### Biaxial strain in the (0001) plane as a control parameter for the volume per atom of Pt2SnS6 (P-31m)

For Pt2SnS6 (P-31m), we look for the biaxial strain in the (0001) plane that gives a volume per atom of 20.221 Å³, accepting a deviation of 0.020 Å³. The runs are done with GPAW at the PBE+D3(BJ) level. Keep in mind that calculations are possible at -2, -1, 0, +1 and +2 % and at no other settings.

The starting point is -2 %, with a result of 19.890 Å³. Known from physics: stretching a crystal usually gives it more volume. With the current value too low, the search moves to -1 % and obtains 20.019 Å³.

From a linear estimate through the two most recent runs, the target should lie at about +0.6 %. The next run is at +1 %, the nearest available setting, and gives 20.234 Å³. This lies within the tolerance around the target of 20.221 Å³, so the search ends after three runs.

The table that follows records each run in turn, in the order of execution.

```
strain (%)  volume per atom (Å³)
-2                        19.890
-1                        20.019
1                         20.234
```